This section describes a search over 11 crystals of three elements. The target is a longitudinal speed of sound of 3.9 km/s, with a tolerance of 0.1 km/s, and each longitudinal speed of sound is computed with PET-OMAD-S in UPET 0.3.1, one candidate at a time. The candidates and their volume per atom, as known from earlier calculations, are these:

```
candidate          volume per atom (Å³)
Sn4Sb3As (Pm-3m)                  27.02
NbCo2Rh (P4/mmm)                  12.51
InTlN2 (Cm)                       16.44
NaInS2 (R-3m)                     20.77
CaTa2O6 (P-31m)                   13.17
BaZn2Si2 (I4/mmm)                 19.81
MgNi2Sn (Heusler)                 14.14
Rb4ClF3 (Pm-3m)                   26.43
SrZn2As2 (P-3m1)                  21.83
YScSb2 (P4/mmm)                   26.66
CaNi2P2 (I4/mmm)                  13.83
```

In crystals of three elements, as earlier results show, the longitudinal speed of sound mostly decreases as the volume per atom becomes larger. This served as our guide in the search.

The search begins with MgNi2Sn. Its longitudinal speed of sound is 4.9 km/s.

To bring the value down, we take BaZn2Si2, which has a larger volume per atom (19.81 Å³). This gives 4.8 km/s.

Since the value is too high, the next choice is Rb4ClF3, with a larger volume per atom of 26.43 Å³. Its result is 3.4 km/s.

The last result falls short, so we go to SrZn2As2, where the volume per atom is smaller (21.83 Å³). The calculation gives 4.3 km/s.

After four runs, the search ends without a match. The results so far and the rule that guided the search both point to a wanted crystal with a volume per atom between 21.83 Å³ and 26.43 Å³, but none of the candidates not yet tried falls in that range. The closest result was that of SrZn2As2, at 4.3 km/s.